To find the strain along [001] under uniaxial stress that gives ZnSe (zinc blende) a transverse strain of 0.76 % within 0.07 %, I ran a series of PBE calculations with CP2K. I could run the calculations only at the following settings: -2, -1, +1 and +2 %.

My first calculation was made at −1 % and gave 0.36 %.

It is known that a crystal that is stretched in one direction usually shrinks across it. Because the current value was too low, this pointed to −2 % as the next setting, and the run there gave 0.74 %.

The result meets the target of 0.76 % within the tolerance, which ended the search after two runs.